Exercise: find the thickness of a film with (100) faces for which the work function of NbP2 (C2/m) equals 3.714 eV to within 0.006 eV. We use r2SCAN, as implemented in VASP. Runs are possible only at the settings 3.9, 7.7, 11.6 and 15.4 Å.

We begin at 7.7 Å. The result is 3.788 eV.

The value exceeds the target. We do not yet know the direction of change, so a second run is made at 11.6 Å. The result is 3.711 eV.

That is close enough to 3.714 eV. No further run is needed.